I looked for the biaxial strain in the (0001) plane at which the mean nearest-neighbour distance of ZnCdO2 (R3m) comes to 2.054 Å, within 0.001 Å, using PBE in VASP. We can only run the calculations at -1, 0, +1 and +2 %.

Run one, at 0 %: 2.049 Å. The value so far is too low. Since stretching a crystal usually moves its atoms apart, the next run was +2 %, which gave 2.060 Å. A straight line through the last two runs reaches the target at about +0.9 %. The nearest available setting is +1 %, which gives 2.055 Å. This lies within the tolerance of the target, which ends the search.